## MgSc4ZnSe8 (F-43m): finding the biaxial strain in the (001) plane for a given volume per atom

Find the biaxial strain in the (001) plane that brings the volume per atom of MgSc4ZnSe8 (F-43m) to 23.43 Å³ within 0.03 Å³. Calculations use PBEsol in VASP. The runs are restricted to -3, -2, -1 and 0 %, and no other settings are available.

We start at 0 % and obtain 23.79 Å³.

The current result is too high. Given that stretching a crystal usually gives it more volume, -2 % is the sensible next choice, and it yields 23.42 Å³.

That lies within the tolerance, and the search is complete after two runs.

By interpolation, the setting for exactly 23.43 Å³ is about -1.95 %.